# Which crystal fits? A target minimum direct gap among films with (010) faces

This search covers 8 films with (010) faces. The goal is a minimum direct gap of 3.66 eV, within 0.09 eV. Candidates are calculated one at a time with PBEsol in Quantum ESPRESSO. For each candidate, the mean nearest-neighbour distance is already known from previous calculations. The table collects them.

| candidate | crystal structure | film | mean nearest-neighbour distance (Å) |
|---|---|---|---|
| YIn2Cu3O6(010) | C2/m | 15.2 Å | 1.902 |
| Ga2In2SbAs3(010) | Cm | 4.2 Å | 2.490 |
| AlGaInP3(010) | Cm | 7.9 Å | 2.368 |
| KLaC2O6(010) | C2/m | 7.6 Å | 1.534 |
| Al2B2PN3(010) | Cm | 6.7 Å | 1.599 |
| LaBO3(010) | Pnma | 5.1 Å | 1.552 |
| Al3Ga2InN6(010) | Cm | 9.6 Å | 1.879 |
| PbCl2(010) | Pnma | 9.0 Å | 2.758 |

The choice is guided by earlier results for films with (010) faces. In those, the mean nearest-neighbour distance and the minimum direct gap mostly move in opposite directions. A larger mean nearest-neighbour distance therefore points to a smaller minimum direct gap.

1. The first calculation is for Al2B2PN3(010). It gives 1.72 eV.
2. The result is below the target. The next candidate should have a smaller mean nearest-neighbour distance. We take KLaC2O6(010), whose mean nearest-neighbour distance is 1.534 Å. It gives 3.65 eV.

The result is close enough to the target. This crystal is the answer.